Calculations with PBEsol in the unnamed code are used to find which of 12 films with (100) faces has an ionisation energy of 4.1 eV to within 0.1 eV, treating one candidate at a time.

For each candidate, the band gap has already been calculated. The values are as follows.

```
candidate        crystal structure                   film  band gap (eV)
Ba2SnPbO6(100)                   –  9 Å, O at the surface           0.50
MgBi2O6(100)              P4_2/mnm                  7.3 Å           0.81
Ca2PtO4(100)                  Pbam                  8.6 Å           0.33
MgAg2GeTe4(100)              I-42m                 12.7 Å           0.43
ZnCd2Te3(100)                 Imm2                  4.5 Å           2.09
LaTaSi2O8(100)               I-4m2                  3.4 Å           1.87
Zn5Se2S3(100)                   C2                  4.3 Å           2.10
Cd5Te3Se2(100)               I-4m2                  9.0 Å           1.25
ScHfTaO6(100)               P4_2nm                  9.6 Å           3.65
SiC(100)                      C2/m                 10.0 Å           0.57
Cu2GeTeS2(100)                Imm2                  3.9 Å           0.32
BaScIO2(100)                  Cmcm                  9.1 Å           0.32
```

Earlier results show a trend for films with (100) faces: those with a larger band gap mostly have a higher ionisation energy. Candidates are chosen with this in mind.

The first crystal taken up is ScHfTaO6(100), and its ionisation energy is found to be 7.8 eV. This is above the target, so a crystal with a smaller band gap is taken next. The choice is SiC(100), whose band gap is 0.57 eV, and it gives 4.2 eV. With this result inside the tolerance, the search identifies this crystal as the one sought.